### Selecting one of the crystals that contain gallium by its minimum direct gap

Out of 8 crystals that contain gallium we seek one whose minimum direct gap is 3.255 eV to within 0.090 eV, computing the minimum direct gap for one candidate at a time with r2SCAN+D3(BJ) in GPAW 26.7.0. The geometries come from a prior relaxation with r2SCAN, a method other than the one used for the properties. The following table lists the candidates with their mean atomic mass, which is known beforehand.

```
candidate	mean atomic mass (u)
GaInAs2 (P-4m2)	84
Ga5InN6 (P3m1)	46
GaN (rock salt)	42
AlGa4As5 (Cm)	68
Ga2S3 (Imm2)	47
Ga2AsP (R3m)	61
GaInS3 (P6_3/mmc)	56
GaN (P4_2/mnm)	42
```

For crystals that contain gallium, earlier results suggest that the mean atomic mass and the minimum direct gap mostly move in opposite directions. Candidates with a higher mean atomic mass are therefore expected to have a smaller minimum direct gap.

The first run is for Ga2AsP and gives 1.500 eV. Because the last result falls short of the target, GaN (rock salt) is taken next for its lower mean atomic mass of 42 u. Its result is 3.260 eV. This crystal is the one that was looked for, so the search ends here.